Controlling the static permittivity of MgGa2GeN4 (I-4) by biaxial strain in the (110) plane

At what biaxial strain in the (110) plane does the static permittivity of MgGa2GeN4 (I-4) reach 9.6 within 0.1? Runs with PBEsol in the unnamed code settle this. Calculations are available only at -1.5, 0, +1.5 and +3 %, so the answer must be chosen from these settings.

A first calculation at 0 % yields 9.9.

This is too high, and one run does not show which way to go, so a second run follows at −1.5 %. It gives 9.7.

With this result inside the tolerance, the search stops.